**Finding the pressure at which TiS2 (I-42d) reaches a target minimum direct gap**

Calculations with PBEsol in CP2K 2026.2 determine at which pressure the minimum direct gap of TiS2 (I-42d) reaches 1.697 eV within 0.008 eV. Runs exist for 0, 0.5, 1 and 1.5 GPa and for no other setting.

The calculation at 0 GPa comes first and gives 1.718 eV. The first run used an extreme setting and gave a value above the target, so only settings on one side remain. The next is 1 GPa, which gives 1.636 eV.

The results at 0 GPa and 1 GPa bracket the target. A run at 0.5 GPa, between the two, gives 1.680 eV. Neither 0 GPa nor 0.5 GPa, which are neighbours among the available settings, gives a result within tolerance, although the target 1.697 eV lies between their results. Of the two, 0.5 GPa is closer, with 1.680 eV. A linear estimate places the target at about 0.28 GPa.